# Finding the biaxial strain in the (001) plane at which Fe5Co3NiPt (Amm2) reaches a target maximum atomic spin moment

Our aim is to find the biaxial strain in the (001) plane at which Fe5Co3NiPt (Amm2) has a maximum atomic spin moment of 2.594 μB, within 0.006 μB. To this end we carry out a series of PBEsol calculations in VASP. Here the choice is limited: a run can be performed at -2, -1, 0, +1 and +2 %, and at no other setting.

At 0 %, the first calculation gives a value of 2.625 μB. The value is above the target, but from one run alone we cannot tell in which direction to go. A second run at -1 % gives 2.591 μB. The result therefore lies close enough to the target of 2.594 μB, and we stop after two runs. By interpolation between the runs, we can place the exact value of 2.594 μB at roughly -0.91 %.